At what biaxial strain in the (110) plane does the magnetocrystalline anisotropy energy of Mn4N (Pm-3m) reach -0.0051 meV/atom, within 0.0004 meV/atom? We answer this with LDA calculations in the unnamed code. Runs are limited to -1.5, 0, +1.5 and +3 %, and no intermediate settings are available.

At 0 %, the starting point, the result is 0.0000 meV/atom. This is too high, and a single run does not show which way to go, so a second run is made at +1.5 %. It gives -0.0029 meV/atom.

Drawing a straight line through the two most recent points gives about +2.6 % for the target. The closest setting we can use is +3 %, and it yields -0.0053 meV/atom. This agrees with the target of -0.0051 meV/atom within the tolerance, and the search ends after three runs.